# The strain along [100] under uniaxial stress at which Co3Cu3Sn2 (Pmm2) attains a specified density

The density of Co3Cu3Sn2 (Pmm2) is to be brought to 9.61 g/cm³, within 0.01 g/cm³, by adjusting the strain along [100] under uniaxial stress. All runs use PBEsol in VASP 6.6.1. Calculations are available only at the following settings: -2.4, -1.2, 0, +1.2 and +2.4 %.

A first calculation is made at -1.2 %, with the result 9.74 g/cm³. At this stage the result is too high. It is known that stretching a crystal usually lowers its density. The search therefore moves to +1.2 %, where the value is 9.66 g/cm³. On a linear estimate from the last two runs, about +2.7 % is required. The run at +2.4 %, closest to this, gives 9.61 g/cm³. This lies within the tolerance, and the search ends here.